**In2Si2O7 (C2/m): finding the share of O replaced by N that gives a target lattice parameter b**

The aim is to find the share of O replaced by N at which the lattice parameter b of In2Si2O7 (C2/m) reaches 8.724 Å, within 0.003 Å. Calculations with PBEsol in VASP are used to answer this. Runs can be performed at 0, 4.76, 7.14 and 14.29 %, and at no settings in between.

A first calculation at 4.76 % returns 8.676 Å. As the result is too low and the direction of change is not yet known, we try 7.14 % next and obtain 8.683 Å.

The last step brought the value closer but not far enough, so 14.29 % is tried next, with a result of 8.725 Å. Since this falls within the tolerance, the search is finished. An interpolation between the calculated points places the exact value of 8.724 Å at about 14.12 %.

The runs discussed above are summarized below, listed in the sequence in which they were made.

\begin{tabular}{lr}
\hline
share replaced (\%) & b (Å) \\
\hline
4.76 & 8.676 \\
7.14 & 8.683 \\
14.29 & 8.725 \\
\hline
\end{tabular}